The question is: what pressure brings the density of TiNb4N5 (C2/m) to 8.071 g/cm³, to within 0.010 g/cm³? The calculations use PBEsol in VASP. For this question, the set of allowed settings is fixed: 0, 3, 6 and 12 GPa.

Run 1 is at 0 GPa and gives 7.921 g/cm³. The next run uses 3 GPa and gives 7.994 g/cm³. This choice follows from two facts: the value so far is too low, and pressure raises the density.

A linear estimate from the last two runs puts the target near 6.2 GPa. We use the closest available setting, 6 GPa. It gives 8.064 g/cm³. This lies within the tolerance around the target, and the search is complete after three runs.